I wanted to find the strain along [0001] under uniaxial stress at which Ti2GeC (P6_3/mmc) has a volume per atom of 13.66 Å³ (tolerance 0.01 Å³), so I ran VASP with RPBE at several settings. I can't choose the setting freely. The runs can be done at -1.5, -0.75, 0, +0.75 and +1.5 % and at no other values.

My first run, at +0.75 %, gave 13.80 Å³. The last result was too high, and since stretching a crystal usually gives it more volume, 0 % was the sensible next setting. That run gave 13.75 Å³.

The last two runs, joined by a straight line, point to about -1.35 %. I went with -1.5 %, the closest I could do, which gave 13.65 Å³. Close enough to the target, so I stopped here.